At what biaxial strain in the (100) plane would the mean nearest-neighbour distance of Zr2TiTaSe8 (C2/m) reach 2.615 Å, within 0.001 Å? Calculations with PBE+D3(BJ) in VASP were used to find out. Only a fixed set of settings was available for the simulations: -1.5, -0.75, 0, +0.75 and +1.5 %.

The search began at +0.75 %, which gave 2.631 Å.

The value so far was too high. Since stretching a crystal usually moves its atoms apart, the next run used -0.75 %, which gave 2.620 Å.

The last two runs, joined by a straight line, pointed to roughly -1.43 %. At -1.5 %, the closest setting on offer, the result was 2.615 Å.

This matched 2.615 Å closely enough, and the search was complete.